For AlB7N8 (Cmm2), the strain along [100] under uniaxial stress is sought at which the volume per atom comes to 9.33 Å³, with a tolerance of 0.01 Å³. The runs are PBE+D3(BJ) calculations performed in VASP 6.6.1. The set of settings at which runs are possible is limited to -1.5, -1, -0.5 and 0 %.

Starting at 0 %, the calculation returns 9.40 Å³. The current value is too high. It is known that stretching a crystal usually gives it more volume. The search therefore moves to −0.5 %, which yields 9.36 Å³. A straight line through the last two runs reaches the target at about −0.87 %. The nearest available setting, −1 %, gives 9.33 Å³. This run satisfies the target of 9.33 Å³: −1 % gives 9.33 Å³. The search required three runs.